Among 9 crystals of space group P4/mmm that contain tellurium, a crystal with a density of 6.072 g/cm³, within 0.060 g/cm³, is sought. Calculations with PBE in VASP are carried out for one candidate after another.

The mean atomic mass of each candidate is already known and is listed below.

```
candidate,mean atomic mass (u)
Cd2Sn2Te3Se,115.5
Mg2TeS,52.1
GaInTeSe,97.8
ZnSnTe2,109.8
SnPbTe2,145.3
CaPbTe2,125.6
Zn3CdTe2S2,78.5
Pb4Te2SeS,149.4
GePb3Te4,150.6
```

The choice was guided by earlier results for crystals of space group P4/mmm that contain tellurium, in which the density is mostly higher where the mean atomic mass is higher.

1. First, Zn3CdTe2S2 is calculated, giving a density of 5.925 g/cm³.
2. Since the value is too low, a candidate with a higher mean atomic mass is chosen. GaInTeSe (97.8 u) gives 6.109 g/cm³.

The target of 6.072 g/cm³ is met by GaInTeSe, with 6.109 g/cm³.